To find the share of Ba replaced by Sr at which the band gap of Ba3Nb2O8 (R-3m) comes to 5.87 eV, give or take 0.02 eV, I did a series of HSEsol runs in VASP 6.6.1. I used structures that had already been relaxed with r2SCAN. Runs are possible at 0, 33.3, 66.7 and 100 % and at no other settings.

I started at 0 %, which gives 6.06 eV.

Since the starting setting was already an extreme one and the result was too high, I could only move in one direction. The next run, with 33.3 %, gives 5.88 eV.

This meets the target of 5.87 eV within the tolerance, and I stopped after two runs.